Finding the biaxial strain in the (001) plane that sets the minimum direct gap of GaN (zinc blende)

For GaN (zinc blende), we search for the biaxial strain in the (001) plane that gives a minimum direct gap of 1.193 eV within 0.020 eV. The runs use optB88-vdW in SIESTA. Calculations are available only at 0, +1, +2 and +3 %.

The search begins at 0 %, with a result of 1.557 eV. The search began at an end of the available settings. That result exceeds the target. The next candidate is +2 %, on the only side left. It yields 1.315 eV. A straight line through the last two points meets the target near +3.0 %. We take +3 %, the nearest setting, which gives 1.201 eV. The target is reached within the tolerance. In total, three runs were made.